We look for the biaxial strain in the (110) plane that brings the onset of strong absorption of CdGeP2 (I-42d) to 2.42 eV within 0.01 eV, using r2SCAN (shifted to the DD-r2SCANH gap) in VASP 6.6.1. Only 0, +0.8, +1.6 and +2.4 % are available as settings for the runs.

We begin with 0 %. The result is 2.47 eV. The run at the extreme setting returns a value above the target. This leaves settings on one side only, and the next candidate there is +1.6 %. It yields 2.34 eV.

The last two runs, joined by a straight line, reach the target near +0.62 %. The run at +0.8 %, the nearest setting, returns 2.42 eV. That is close enough to the target 2.42 eV, and the search ends. It takes three runs in total.